Runs with PBE+D3(BJ) in Quantum ESPRESSO are made on 9 crystals of space group R3, one candidate at a time, to find one with an effective electron mass of 0.686 mₑ to within 0.030 mₑ.

The table below gives the minimum direct gap of every candidate, taken from earlier calculations.

| candidate | minimum direct gap (eV) |
|---|---|
| SnPbCl6 | 2.6 |
| BiSbBr6 | 2.4 |
| Sn3Se4S2 | 0.9 |
| CdGeCl6 | 2.5 |
| Sn3Se5S | 0.8 |
| CdGeBr6 | 1.4 |
| ZnSnBr6 | 1.9 |
| CdSnBr6 | 1.9 |
| BiSbI6 | 2.1 |

The choice is steered by earlier results for crystals of space group R3, in which minimum direct gap and effective electron mass mostly rise together, a larger minimum direct gap going with a larger effective electron mass.

We begin with ZnSnBr6. Its effective electron mass is calculated as 0.582 mₑ.

As the result is below the target, the next candidate should have a larger minimum direct gap. BiSbI6, at 2.1 eV, comes out at 0.489 mₑ.

The rule of thumb fails for BiSbI6, whose result is further off than before. So more than minimum direct gap is at work here. Carrying on. Since that is too low, CdGeCl6 is run next for its larger minimum direct gap (2.5 eV). It gives 1.026 mₑ.

The last two results, joined by a straight line, point to a minimum direct gap of about 2.2 eV. Running BiSbBr6 (2.4 eV), the nearest remaining, gives 0.669 mₑ.

This is the crystal we were looking for, so the search stops here.